# Matching a target band gap within crystals that contain germanium

This section searches 9 crystals that contain germanium for a band gap of 2.90 eV, with a tolerance of 0.20 eV. The band gap is calculated for each candidate in turn, with DD-r2SCANH in VASP 6.6.1. Structural relaxation was done beforehand with r2SCAN, a different method from that of the calculations themselves.

The mean atomic mass of each candidate is already known and is listed below:

```
candidate	structure	mean atomic mass (u)
HfGeO4	Cmmm	53
Sr6GeO8	Fm-3m	48
ZrGeO4	I4_1/a	38
ZrSi3Ge2N8	Cc	31
GeSe2	C222_1	77
Ba6GeO8	Fm-3m	68
GeS2	I-42d	46
Ca6GeO8	Fm-3m	29
Si2GeO6	C2	25
```

The choice is guided by a trend seen in earlier results for crystals that contain germanium: those with a higher mean atomic mass mostly show a smaller band gap.

1. Starting with ZrGeO4, the band gap comes out at 6.70 eV.
2. Since the value is too high, the search turns to a higher mean atomic mass, choosing GeSe2 (77 u). It gives 2.31 eV.
3. On a straight line through the two latest results, the target corresponds to a mean atomic mass near 72 u. Next is Ba6GeO8, the closest of those left at 68 u. It gives 2.86 eV.

That matches the target of 2.90 eV, and the search stops with this crystal.